In this example we search among 13 crystals of space group Immm. The goal is a band gap of 5.69 eV, within 0.20 eV. We run mBJ calculations in VASP 6.6.1, one candidate after another. All structures had been relaxed in advance. That relaxation used PBEsol, a different method. The mean atomic mass does not need to be calculated. The table below gives it for every candidate.

| candidate | mean atomic mass (u) |
|---|---|
| Hf2SiSnO8 | 53 |
| Sc2TaNbO8 | 41 |
| Mg3Zn2S5 | 36 |
| YAl4N5 | 27 |
| Hf3SiO8 | 58 |
| MgZn3F8 | 31 |
| Al2InN3 | 35 |
| SnPb2TeS2 | 121 |
| Si2SnCO8 | 26 |
| Rb2PtSe2 | 105 |
| Al2GaN3 | 28 |
| Si3GeO8 | 24 |
| Zr2HfTiO8 | 45 |

Earlier results for crystals of space group Immm show a trend. Those with a higher mean atomic mass mostly have a smaller band gap. We use this to guide our choice.

First we calculate Rb2PtSe2. The result is 1.60 eV. The value lies below the target. The next candidate should have a lower mean atomic mass. Al2InN3 has 35 u, and it gives 3.63 eV. The target is higher than this. We move to a crystal with a lower mean atomic mass. That is Si3GeO8, at 24 u. The result is 5.60 eV. This crystal is the one we wanted. The search ends after three runs.